**Finding the share of Pt replaced by Ag that gives Pt (fcc) a set lattice parameter a**

VASP calculations with PBEsol guide the search. The target is a lattice parameter a of 4.0549 Å for Pt (fcc), within 0.0070 Å. We vary the share of Pt replaced by Ag. We restrict the search to the settings we can compute, which are 0, 25, 75 and 100 %.

The first run, at 0 %, gives 3.9164 Å. With the first run placed at the extreme end of the range and its result too low, the search could only move in one direction. 25 % was therefore tried next, giving 3.9388 Å.

The last step goes the right way but not far enough. We move on to 75 %. It gives 4.0075 Å. The change helps, but too little. The next run goes further, to 100 %, and yields 4.0531 Å. This lies within the tolerance of the target, so the search ends.